**The pressure needed for a given lattice parameter a of NaCNO (R3m)**

The aim is a lattice parameter a of 3.56 Å for NaCNO (R3m), within 0.02 Å, by changing the pressure. Each setting was calculated with r2SCAN, using VASP. Since the calculations can only be done at 0, 2.5, 5, 7.5 and 10 GPa, the question really comes down to which of these settings gets closest.

At 2.5 GPa, the starting point, the result is 3.44 Å. The current result is too low, and pressure usually shortens the lattice parameters. Putting those two together, the next setting to try was 0 GPa. It gave 3.56 Å. This is close enough to the target of 3.56 Å, and the search ends after two runs.